For ZrTi5N6 (C2/m), the volume per atom should come to 9.79 Å³, within 0.01 Å³, and the task is to find the strain along [010] under uniaxial stress that does this. Calculations are made with PET-OMAD-S in UPET 0.3.1. The calculations can be set up at -1.2, 0, +1.2 and +2.4 %, and at no other settings.

Starting at 0 %, the calculation gives 9.74 Å³.

The value so far is too low. Since stretching a crystal usually gives it more volume, the next run moves to +1.2 %, which gives 9.79 Å³. This meets the target of 9.79 Å³ within the tolerance, which ends the search.